Locating a prescribed bulk modulus among crystals of four elements

A search was undertaken among 11 crystals of four elements for a bulk modulus of 49 GPa, within 6 GPa. Candidates are treated individually, with PET-OMat-S in UPET. For each candidate, the formation energy has been determined in earlier calculations. These values are as follows.

```
candidate            formation energy (eV/atom)
Ga3InBSb5 (R3m)                           0.097
AlFe6SbN2 (Fm-3m)                        −0.119
AlBAsN (Pmm2)                            −0.206
TiNbAl2Co4 (P4/mmm)                      −0.526
Ba2Mg3Hf2Co2 (P2/m)                       0.144
Ti8Mn4Be3Os (Pm-3m)                      −0.296
Ca3Ag3AsP2 (P-62c)                       −0.764
AlGa2BiP4 (Pm)                           −0.188
TiAl12WMo2 (P-1)                         −0.291
CoNiRu6Si4 (Pm)                          −0.386
Sc2AlGaN4 (C2/m)                         −1.253
```

Among crystals of four elements, earlier results indicate that a higher formation energy mostly goes with a lower bulk modulus. The selection of candidates is guided accordingly. The search started from TiAl12WMo2, for which the calculated bulk modulus is 132 GPa. The last result is too high, so a crystal with a higher formation energy was taken next: Ba2Mg3Hf2Co2, with a formation energy of 0.144 eV/atom. It gave 40 GPa. A linear estimate from the last two results suggests a formation energy of roughly 0.101 eV/atom. The closest remaining candidate is Ga3InBSb5, with 0.097 eV/atom, whose calculation yielded 47 GPa. This crystal meets the requirement, and the search is accordingly closed.